The aim is to find the shear strain between [0001] and [1-100] at which ZnTe (wurtzite) has a c-axis lattice thermal conductivity at 300 K of 28.1 W/(m K), within 0.1 W/(m K). Method: PET-MAD-S 1.6+D3(BJ) in UPET. The available settings are 0, +1.12, +2.25 and +3.38 %, and no others can be run.

Starting at 0 % gives 29.0 W/(m K). Starting at the extreme setting left a value that is too high. Every remaining setting lies on one side. The next run uses +1.12 % and gives 28.7 W/(m K). A linear estimate from the last two runs puts the target near +3.4 %. The closest setting, +3.38 %, gives 27.4 W/(m K). By a straight line through the last two points, the target lies at about +2.2 %. +2.25 % is the nearest setting and gives 28.1 W/(m K). The result lies within the tolerance, so no further run is needed.